## Search for a target shear modulus among crystals that contain aluminium

Which of 11 crystals that contain aluminium has a shear modulus of 25.5 GPa, within 2.0 GPa? To answer this, the shear modulus is calculated for one candidate at a time with SevenNet-0 in SevenNet 0.13.0. For each candidate, the formation energy is known from earlier calculations and is given here.

| candidate | structure | formation energy (eV/atom) |
|---|---|---|
| Al2GaBAs4 | P3m1 | -0.19 |
| AlGa9In2N12 | Cm | -0.47 |
| MgAl4CuO8 | F-43m | -2.67 |
| Li2Al2SiGe3O12 | P1 | -2.29 |
| AlInO3 | R-3c | -2.21 |
| Mn5Al2 | R-3m | -0.13 |
| Zn2AlGa3O8 | R-3m | -2.02 |
| Zr4AlPb | P-6m2 | -0.25 |
| AlIn2SbAs2 | P3m1 | -0.24 |
| ScAlSi2O7 | C2 | -3.03 |
| Ta2NbAl9 | C2/m | -0.35 |

Previous results show a trend within crystals that contain aluminium: a higher formation energy mostly goes with a lower shear modulus. The search uses this to choose.

Calculation begins with AlIn2SbAs2, which gives 16.1 GPa. Too low a result leads to AlGa9In2N12, a candidate with a lower formation energy (-0.47 eV/atom). The calculation gives 81.1 GPa. Joining the last two results by a straight line gives a formation energy of roughly -0.27 eV/atom for the target. With a formation energy of -0.25 eV/atom, Zr4AlPb is the closest of those left, and its result is 16.4 GPa. The last two results, on a straight line, point to a formation energy near -0.28 eV/atom. Among the candidates not yet calculated, Ta2NbAl9 (-0.35 eV/atom) lies nearest and gives 26.4 GPa. Since its value falls within the tolerance, this crystal is the one sought.